The question here is which of 9 crystals that contain arsenic has an effective electron mass of 0.16 mₑ, within 0.01 mₑ. The effective electron mass is calculated for one candidate at a time with PBEsol in CP2K 2026.2.

The table below lists the minimum direct gap of each candidate, taken from earlier calculations.

| candidate | minimum direct gap (eV) |
|---|---|
| YAsO4 (I4_1/a) | 3.473 |
| Al4SbAsP2 (Pmm2) | 0.587 |
| K4CdAsP (R3m) | 0.812 |
| B4SbAsP2 (Pmm2) | 0.732 |
| Al4GaAs5 (I-4) | 1.424 |
| Al2BAs2P (P3m1) | 0.519 |
| Al4AsP3 (P-4m2) | 1.446 |
| PbAs2O6 (P-31m) | 2.366 |
| Cs4CdAsP (R3m) | 0.938 |

Earlier results for crystals that contain arsenic show that those with a larger minimum direct gap mostly have a larger effective electron mass. This guides the choice among the candidates. First, Al2BAs2P is calculated, giving an effective electron mass of 0.13 mₑ. Since the value is too low, a crystal with a larger minimum direct gap is chosen next. This is B4SbAsP2, with 0.732 eV, and it gives 0.29 mₑ. Drawing a straight line through the last two results places the target near a minimum direct gap of 0.559 eV. The closest remaining candidate is Al4SbAsP2, with 0.587 eV, which yields 0.26 mₑ. Taken together, the three runs narrow the expected minimum direct gap of the wanted crystal to the range between 0.519 eV and 0.587 eV, with 0.16 mₑ as the aim. None of the candidates not yet tried lies in that range, so the search stops here. The closest value obtained was 0.13 mₑ, for Al2BAs2P.